## Which of the crystals of two elements meets a target minimum direct gap

Which of 9 crystals of two elements has a minimum direct gap of 5.6 eV, within 0.2 eV? The minimum direct gap is calculated with HSE06 in the unnamed plane-wave code, one candidate at a time. Known mean atomic masses of the candidates:

| candidate | structure | mean atomic mass (u) |
|---|---|---|
| BN | zinc blende | 12.4 |
| InP | wurtzite | 72.9 |
| ZrO2 | P2_1/c | 41.1 |
| In2S3 | R-3c | 65.2 |
| InTe | I4/mcm | 121.2 |
| BaSi2 | Pnma | 64.5 |
| GeO2 | P3_121 | 34.9 |
| Rb2O | antifluorite | 62.3 |
| Pb3O4 | Pbam | 97.9 |

In earlier results for crystals of two elements, those with a higher mean atomic mass mostly have a smaller minimum direct gap. The choice of candidate follows this trend. The search starts with ZrO2, which gives 5.3 eV. A lower mean atomic mass should raise the result, so GeO2 (34.9 u) follows and gives 5.6 eV. This crystal fits the target, and no further candidates are needed.